Goal: among 12 crystals that contain lead, one with a Young's modulus of 52.44 GPa, within 7.00 GPa. I run MACE-MPA-0 in MACE 0.3.16 on the candidates one after the other. Earlier calculations give the following formation energies for the candidates:

```
candidate,formation energy (eV/atom)
Sr6SnPbO2 (Fm-3m),-1.541
PbSb2O6 (P-31m),-1.614
HfNbPb2O6 (P4/mmm),-2.391
Si11Pb (P3m1),0.117
Pb4SeS3 (Pm-3m),-0.545
Ge3Sn4Pb (Pm),0.098
NbPbAsO6 (P312),-1.916
Ti2SnPbO6 (Fm-3m),-2.387
HfPbO3 (P4/mbm),-2.721
MgZnPb2Sb4 (I-4),0.034
Pb4Te2SeS (P4/mmm),-0.440
Zn3PbTe4 (Pm-3m),-0.157
```

From what I have seen before for crystals that contain lead, the Young's modulus tends to fall as the formation energy rises. I pick candidates on that basis.

Candidate 1 is HfNbPb2O6. Result: 150.11 GPa. Above target. Next candidate: Pb4SeS3, formation energy -0.545 eV/atom, which is higher. It gives 61.40 GPa. Linear estimate: formation energy about -0.359 eV/atom. Nearest remaining: Pb4Te2SeS, -0.440 eV/atom. Result: 52.54 GPa. That matches 52.44 GPa within tolerance, so I have my crystal.